I looked for the strain along [001] under uniaxial stress at which the volume per atom of Rh (fcc) reaches 13.72 Å³, within 0.01 Å³, by calculating it with MEAM in LAMMPS. Only -3, -2, -1 and 0 % can be used as settings.

At -3 %, the first calculation yields 13.58 Å³. I found the value to be too low. As stretching a crystal usually gives it more volume, the next setting to try was -1 %, and it gave 13.67 Å³. A straight line through the last two runs reaches the target at about +0.1 %. The nearest available setting is 0 %, which gives 13.72 Å³. This is within the tolerance of the target, so I stopped the search here.